Searching among crystals that contain magnesium for a prescribed Young's modulus

Which of 10 crystals that contain magnesium has a Young's modulus of 237.04 GPa, within 6.00 GPa? We calculate the Young's modulus one candidate at a time with PBE+D3(BJ) in SIESTA 5.4.2.

Below, each candidate is given with its volume per atom from prior calculations.

| candidate | structure | volume per atom (Å³) |
|---|---|---|
| MgCdCl4 | C2/m | 23.45 |
| MgZnCdHgTe4 | I-4 | 33.02 |
| Mg3CdO4 | Pm-3m | 10.80 |
| MgCdO2 | P4/mmm | 11.81 |
| MgZn6O7 | Imm2 | 12.14 |
| Mg3Ag2Se4 | P-43m | 25.59 |
| MgZnCd2Te4 | I-4 | 32.91 |
| MgSiN2 | R3m | 10.92 |
| MgSnN2 | R3m | 14.47 |
| Mg6SiGe2 | Immm | 21.18 |

Earlier results for crystals that contain magnesium show that a larger volume per atom mostly goes with a lower Young's modulus, which guides the choice of candidates.

Starting with MgSiN2, we obtain a Young's modulus of 190.90 GPa. Since the value lies below the target, we choose Mg3CdO4, a crystal with a smaller volume per atom (10.80 Å³). It returns 234.13 GPa. With the target of 237.04 GPa met, this crystal is the one sought, found after two runs.